We look for the share of Sr replaced by Ba at which SrF2 (fluorite) has an entropy at 298 K of 30.7 J/(K·mol of atoms), within 0.2 J/(K·mol of atoms), using PBEsol calculations in VASP 6.6.1. Calculations are available only at the following settings: 0, 25, 50, 75 and 100 %.

A first calculation at 0 % yields 27.3 J/(K·mol of atoms). Starting at an extreme setting gave a value below the target. The remaining candidates therefore all lie on one side, and 50 % is tried next. The result is 29.8 J/(K·mol of atoms).

A straight line through the last two runs reaches the target at about 68 %. The nearest available setting is 75 %, which gives 30.8 J/(K·mol of atoms). With this value inside the tolerance, no further runs are needed.

For reference, the runs are repeated below in the sequence in which they were performed.

```
share replaced (%)  entropy at 298 K (J/(K·mol of atoms))
0                                                    27.3
50                                                   29.8
75                                                   30.8
```